At which pressure does the band gap of HfWO5 (I4mm) reach 3.413 eV, within 0.020 eV? HSE06@PBE calculations in GPAW answer this. The geometries were relaxed with PBE prior to these calculations. The answer is limited to the computed settings, which are 0, 3, 6 and 9 GPa.

At 0 GPa, the starting point, the result is 3.262 eV. A value below the target at the end of the range leaves only one direction open. The run with 6 GPa comes next and gives 3.382 eV. The last step went the right way but not far enough, so 9 GPa is next. It gives 3.459 eV. Between the neighbouring settings 6 GPa and 9 GPa, the result crosses the target of 3.413 eV, but both values miss the tolerance. Closest is 6 GPa, giving 3.382 eV. A straight line through the two results meets the target at roughly 7.2 GPa.